Setting the minimum direct gap of InCl (Cmcm) through the thickness of a film with (001) faces

Calculations with rSCAN in VASP 6.6.1 are used to find at which thickness of a film with (001) faces the minimum direct gap of InCl (Cmcm) comes to 2.095 eV, within 0.020 eV. The geometries used here come from a prior r2SCAN relaxation. Calculations can be done at 6.7, 9, 11.2 and 13.4 Å only.

First run: 13.4 Å, giving 1.981 eV. The first run used a setting at one end of the range. Its result was too low. Only settings on one side remain, so the next run uses 9 Å. It gives 2.269 eV.

The target lies between the results at 9 Å and 13.4 Å. The next run is at 11.2 Å, between the two. It gives 2.104 eV. That is close enough to 2.095 eV. No further runs are needed.

The full list of runs is given below, in run order.

```
thickness (Å)	minimum direct gap (eV)
13.4	1.981
9	2.269
11.2	2.104
```